Among 8 crystals with the Heusler structure that contain tin, one with a density of states near the Fermi level of 0.24 states/eV per atom, within 0.01 states/eV per atom, is sought. The density of states near the Fermi level is calculated for one candidate at a time at the PBE level with Quantum ESPRESSO.

Below, the candidates are given with the volume per atom known from earlier calculations.

| candidate | volume per atom (Å³) |
|---|---|
| MnRh2Sn | 15.6 |
| LiAg2Sn | 18.5 |
| Li2AgSn | 17.4 |
| MnNi2Sn | 13.9 |
| InNi2Sn | 15.9 |
| NiRh2Sn | 14.9 |
| CdRh2Sn | 16.8 |
| CuRh2Sn | 15.0 |

In previous results for crystals with the Heusler structure that contain tin, the volume per atom and the density of states near the Fermi level tend to move in opposite directions, so a larger volume per atom is taken to indicate a lower density of states near the Fermi level when candidates are selected.

For NiRh2Sn, chosen as the starting candidate, the density of states near the Fermi level is found to be 1.29 states/eV per atom. The result lies above the target, and the next candidate is therefore LiAg2Sn, whose volume per atom is larger at 18.5 Å³. A value of 0.24 states/eV per atom is obtained. The target of 0.24 states/eV per atom is thus met by this crystal, and no further candidates were examined.